A target band gap among crystals that contain nitrogen

To find which of 15 crystals that contain nitrogen has a band gap of 0.66 eV within 0.09 eV, we run PBE calculations in CP2K, one candidate at a time. We used crystal structures relaxed earlier with PBEsol. Each candidate's mean atomic mass is known in advance, as the following table shows.

```
candidate          mean atomic mass (u)
Ga2CuSiN4 (P-6m2)                    36
Y2ScInN4 (R-3m)                      49
HfWN2 (P3m1)                         98
Sc3AlN4 (R-3m)                       27
SiGe5N8 (R-3m)                       36
YGa2Sb2N5 (I-4m2)                    54
YGaInN3 (C2/m)                       53
AlGaIn2N4 (Pm)                       48
ZrNb2N3 (P-3m1)                      53
Sn2CN4 (Aea2)                        44
Hf3NbN4 (R-3m)                       86
Mg3ZnSi4N8 (P1)                      23
ZrHf3N4 (Cmmm)                       85
Y3Al2GaIn2N8 (Cm)                    46
Ti2CN (Cm)                           30
```

The choice is guided by earlier results for crystals that contain nitrogen: those whose mean atomic mass is higher mostly have a band gap that is smaller. The first candidate is HfWN2, with a band gap of 0.00 eV. The value falls short, so we move to ZrHf3N4, with a lower mean atomic mass of 85 u, and obtain 0.00 eV. Since the result is below the target, the next candidate should have a lower mean atomic mass. We pick YGa2Sb2N5 (54 u), which gives 0.00 eV. That is too low, so we turn to a crystal with a lower mean atomic mass: Sn2CN4, whose mean atomic mass is 44 u. It gives 1.87 eV. The last two results, joined by a straight line, suggest a mean atomic mass of about 50 u. The closest remaining match is Y2ScInN4, with 49 u, giving 0.82 eV. The last result is too high, which points to a crystal with a higher mean atomic mass. For YGaInN3, with 53 u, we get 0.66 eV. This is the crystal we were looking for, so the search stops here.